Using VASP 6.6.1 with r2SCAN+D3(BJ), we change the pressure for TaPt2Te6 (C2/m) until its lattice parameter a lies within 0.0100 Å of 20.3376 Å. Only 0, 1.5, 3 and 4.5 GPa are available as settings for the runs.

We start at 0 GPa and obtain 20.4839 Å. The current result is too high. Because pressure usually shortens the lattice parameters, the step goes to 3 GPa. It gives 20.3676 Å. The step was in the right direction but fell short. Continuing to 4.5 GPa gives 20.3051 Å. No setting reaches the target 20.3376 Å within the tolerance. The target lies between the results for the neighbouring settings 3 GPa and 4.5 GPa, and the closer one is 3 GPa with 20.3676 Å. Linear interpolation puts the target at about 3.7 GPa.